Using MACE-MPA-0 in MACE 0.3.16, I vary the share of P replaced by As until the maximum zone-centre vibration frequency of AlP (zinc blende) is 388.32 cm⁻¹ to within 4.00 cm⁻¹. I can only run the calculations at 0, 25, 50, 75 and 100 %.

The first run, at 25 %, gives 402.08 cm⁻¹.

That is too high, and one run does not tell me which way to go, so I made a second run at 75 %. It gives 368.63 cm⁻¹.

A straight line through the last two runs reaches the target at about 46 %. The nearest setting available is 50 %, which gives 385.68 cm⁻¹.

Close enough to 388.32 cm⁻¹. Search done.